This search concerns 15 crystals of three elements, of which one with a minimum direct gap within 0.200 eV of 2.033 eV is to be found. Each candidate is evaluated separately in the unnamed plane-wave code with r2SCAN+rVV10.

Values of mean nearest-neighbour distance from earlier calculations are given for all candidates in the following table.

| candidate | mean nearest-neighbour distance (Å) |
|---|---|
| Si3CO8 (P3m1) | 1.494 |
| Mg4Bi2O (I4/mmm) | 2.414 |
| BaTiO3 (cubic perovskite) | 2.156 |
| WMoO6 (Pmn2_1) | 1.768 |
| SrNb6O16 (Amm2) | 1.962 |
| HgSO4 (F-43m) | 1.587 |
| ScInN2 (P4/mmm) | 2.280 |
| MgSn3O4 (P4mm) | 2.120 |
| In4As3P (Amm2) | 2.594 |
| BiSbS3 (Cm) | 2.540 |
| Zn5CdS6 (P3m1) | 2.338 |
| CaTiO3 (cubic perovskite) | 2.081 |
| Si3GeO8 (Cmmm) | 1.775 |
| CdSb4Te7 (P-3m1) | 3.015 |
| WSeS (P3m1) | 2.460 |

For crystals of three elements, earlier results indicate that the minimum direct gap is mostly smaller where the mean nearest-neighbour distance is larger. The candidates are chosen on this basis.

A first calculation for Mg4Bi2O gave a minimum direct gap of 1.008 eV. To bring the value up, the next pick had a smaller mean nearest-neighbour distance. It was MgSn3O4, whose mean nearest-neighbour distance was 2.120 Å, and the result was 1.956 eV. This is within the tolerance of the target, so this crystal is the one sought, and the search was ended after two runs.